Which of 12 crystals that contain potassium has a band gap of 3.85 eV, within a tolerance of 0.10 eV? To answer this, the band gap of individual candidates is calculated in turn with r2SCAN in GPAW 26.7.0. The calculations were performed on crystal structures that had first been relaxed with PBEsol. The table below gives the mean atomic mass of the candidates, known before the search begins.

```
candidate  structure  mean atomic mass (u)
KBaZrNbO6      F-43m                    46
K4ZnP2          R-3m                    41
KLiTa2O6         R32                    50
KClO3            R3m                    25
KGaGeO4         P6_3                    35
KInP2S7           C2                    40
KLaTi2O6       I-42m                    37
K4AgAuAs2       C2/m                    76
K4HgP2          R-3m                    60
KLiTe       P6_3/mmc                    58
KNbS2       P6_3/mmc                    49
K2TaNbO6        Pmm2                    45
```

In selecting candidates, use is made of the observation, based on earlier results for crystals that contain potassium, that a higher mean atomic mass is mostly associated with a smaller band gap.

For K4AgAuAs2, the first crystal considered, the band gap comes out as 1.34 eV. This value is too low, so a crystal with a lower mean atomic mass is considered next: KNbS2, whose mean atomic mass is 49 u. It gives 1.03 eV. The value obtained for KNbS2 moved in the wrong direction, indicating that the mean atomic mass is not all that governs the result. To raise the result, a candidate with a lower mean atomic mass is selected, namely KClO3 (25 u). It yields 5.48 eV. A straight line through the last two results places the target at a mean atomic mass of about 34 u. Of the remaining candidates, KGaGeO4 comes nearest, with 35 u, and it gives 3.86 eV. This crystal is therefore the one that was sought, and the search ends after four runs.